# Looking through crystals of space group P3m1 for a given volume per atom

I am looking for a crystal among 9 crystals of space group P3m1 whose volume per atom is 30.033 Å³, within 0.700 Å³. Each candidate is calculated in turn with PET-OMat-S+D3(BJ) in UPET.

The following table gives the known mean atomic mass for every candidate.

| candidate | mean atomic mass (u) |
|---|---|
| MgSiN2 | 20.1 |
| Hg3TeS2 | 132.2 |
| Al2GaSb3 | 81.5 |
| La3Sc2InN6 | 58.8 |
| GaInN2 | 53.1 |
| Mo2Se3S | 76.8 |
| Hg4Te3Se | 158.0 |
| MgZn3O4 | 35.6 |
| TiPBr | 52.9 |

Earlier results for crystals of space group P3m1 show that those with a higher mean atomic mass mostly have a larger volume per atom. This guides the choice of the next candidate.

First candidate: GaInN2, with a volume per atom of 13.607 Å³.

The result is below the target. I turn to a crystal with a higher mean atomic mass, Hg4Te3Se (158.0 u), which gives 33.782 Å³.

A linear estimate from the last two results gives a mean atomic mass of about 138.5 u. The closest remaining candidate is Hg3TeS2 (132.2 u). Its result is 28.859 Å³.

Summary after three runs: the search found no crystal. With 30.033 Å³ as the target, the search rule and the results in hand place the wanted mean atomic mass between 132.2 u and 158.0 u, and no remaining candidate has a value there. The closest result was 28.859 Å³, for Hg3TeS2.